Which of the crystals that contain tungsten has the wanted mean nearest-neighbour distance

Target: a mean nearest-neighbour distance of 1.9044 Å, within 0.0100 Å, among 10 crystals that contain tungsten. Candidates are computed in turn with PBEsol in VASP. Already known for all candidates is the mean atomic mass:

```
candidate,mean atomic mass (u)
CrWB8 (C2/m),32
NbW2 (Fmmm),154
ZrWGe4O8 (P2/m),50
Ba2WMoO8 (I-4),57
ZnWO3 (R-3c),59
WMoS6 (P2_1),59
WMo2O9 (Cmmm),43
TiRuWMoO8 (Pm),46
HfTa4W2C7 (R3m),97
Zn3WN4 (P2_1),55
```

Earlier results for crystals that contain tungsten show that a higher mean atomic mass mostly goes with a larger mean nearest-neighbour distance, which guides the choice.

First up is CrWB8, at 1.8312 Å. Since the result falls short of the target, the next candidate is chosen with a higher mean atomic mass. This is WMo2O9, with a mean atomic mass of 43 u, and its calculation yields 1.8976 Å. This is the crystal that was wanted, and the search ends.